I wanted to find the strain along [1-100] under uniaxial stress at which TaMoTe3S (P3m1) has a mean nearest-neighbour distance of 2.6593 Å, give or take 0.0010 Å, and used rev-vdW-DF2 in VASP 6.6.1 to get there. The only settings I can do runs at are -3.6, -2.4, -1.2 and 0 %.

At -2.4 % the first calculation gives 2.6405 Å. At this point the value is too low. Since stretching a crystal usually moves its atoms apart, I moved to -1.2 %, which gave 2.6498 Å. Fitting a straight line to the last two points puts the target near 0.0 %, so I ran the closest available setting, 0 %, and got 2.6597 Å. That is within the tolerance, so I stopped there.